Calculations with HSE06 in VASP 6.6.1 were performed for one candidate at a time, to identify which of 10 crystals that contain gallium has an effective hole mass of 0.53 mₑ within 0.05 mₑ.

Values of the minimum direct gap from earlier calculations are collected below for all candidates.

| candidate | structure | minimum direct gap (eV) |
|---|---|---|
| KGaS2 | I-42d | 3.772 |
| AlGa3Ag4S8 | C2 | 2.476 |
| Mg2GaAuS4 | I-42m | 2.649 |
| AlGaAu2S4 | I-4 | 1.504 |
| GaCd2CuS4 | I-42m | 1.923 |
| Al3Ga2InSb6 | P3m1 | 0.622 |
| Ga4SeC2S | I-4 | 2.248 |
| GaAlP2 | P3m1 | 2.439 |
| GaCdSbSe | R3m | 0.888 |
| Li2Ga2TeO3 | C2 | 3.021 |

For crystals that contain gallium, earlier results indicate that the effective hole mass tends to be larger when the minimum direct gap is larger. This was used to select the next candidate. Starting with GaCdSbSe, the effective hole mass comes out as 0.12 mₑ. Too low. Moving to a larger minimum direct gap, the next candidate is AlGaAu2S4 (1.504 eV), which yields 0.56 mₑ. The result matches the target of 0.53 mₑ within the tolerance, so this is the crystal sought.